We determine, through calculations with PET-OMat-S in UPET, the biaxial strain in the (100) plane at which the density of Mg6Zn2CN (P4/mmm) equals 3.00 g/cm³ within 0.01 g/cm³. Only the settings -1.6, -0.8, 0, +0.8 and +1.6 % were available for the calculations, and any answer must be drawn from them.

Starting at -0.8 %, the calculation returns 3.10 g/cm³.

The value so far was too high. Because stretching a crystal usually lowers its density, the next run used +0.8 %, which gave 3.03 g/cm³.

From the last two runs, a linear estimate puts the target at roughly +1.49 %. At +1.6 %, the closest setting available, the result is 3.00 g/cm³.

This meets the target of 3.00 g/cm³ within the tolerance, and the search stops.